# A screen of point defects in crystals that contain nitrogen by change in volume per atom

This page records a search among 11 point defects in crystals that contain nitrogen for a change in volume per atom of 4.492 % (tolerance 0.200 %). Each candidate was calculated individually with PET-MAD-S 1.6 as implemented in UPET 0.3.1. For each candidate, the distance to the site's neighbours has already been calculated. These values are collected below.

```
candidate  crystal structure                      defect  mean distance to neighbours (Å)
Sc4InN5                 R-3m                    6.67% Si                           2.4771
TiN                rock salt                       25% S                           2.2136
InAlN2                    Cm  As-doped, cell of 32 atoms                           2.3747
Ta2NbVN4                P3m1                       25% W                           2.1660
NaCNO                    R3m  Cd-doped, cell of 32 atoms                           2.3520
Sc3InN4                 C2/m  Al-doped, cell of 32 atoms                           2.1520
Nb2N               CdI2 type  Ti-doped, cell of 27 atoms                           2.0987
W3MoN4                 P-6m2   C-doped, cell of 24 atoms                           2.1973
Al2InN3               Cmc2_1                     16.7% O                           1.9817
Ti6CN5                  P2/m                       10% P                           2.2941
Ti3Nb2CN4                 Cm  Ta-doped, cell of 30 atoms                           2.1924
```

Among point defects in crystals that contain nitrogen, a larger distance to the site's neighbours has in earlier results mostly gone together with a larger change in volume per atom, and the search makes use of this. The value obtained for Sc4InN5 with 6.67% Si, the starting candidate, is 4.810 %. The value lies above the target. As-doped InAlN2, whose distance to the site's neighbours is smaller at 2.3747 Å, is therefore calculated next and gives 4.535 %. This crystal meets the target within the tolerance and is the one sought.